The target is a formation energy of -2.26 eV/atom, within 0.09 eV/atom, among 11 crystals that contain magnesium. Calculations with PBEsol in VASP 6.6.1 were done for one candidate at a time. The table below lists the mean nearest-neighbour distance of each candidate, taken from earlier calculations.

| candidate | structure | mean nearest-neighbour distance (Å) |
|---|---|---|
| MgNb3 | Pm-3n | 2.690 |
| MgZnSn2O6 | R3 | 2.038 |
| MgHg3O4 | Cmmm | 2.220 |
| Mg4GaCuO6 | P2/m | 2.002 |
| Mg3Ni | Cu3Au type | 2.900 |
| MgAs4 | P2_1/c | 2.484 |
| Mg2SeS | C2/c | 2.612 |
| MgHgSi2O6 | R3 | 1.858 |
| MgGeAsP | I2_12_12_1 | 2.414 |
| MgMoN2 | P-6m2 | 2.104 |
| Mg3ZnSeS3 | Pm | 2.400 |

In earlier results for crystals that contain magnesium, the mean nearest-neighbour distance and the formation energy mostly rise together, with a larger mean nearest-neighbour distance going with a higher formation energy, and this guided the choice.

1. The search started with Mg3Ni, giving a formation energy of 0.03 eV/atom.
2. As this is too high, a crystal with a smaller mean nearest-neighbour distance was needed, and MgMoN2, at 2.104 Å, gives -0.63 eV/atom.
3. Since the result is too high, I moved to MgHgSi2O6, whose mean nearest-neighbour distance is smaller at 1.858 Å, and this gives -2.26 eV/atom.

Since this is within the tolerance, the search ended here with the crystal that was being looked for, having needed three runs.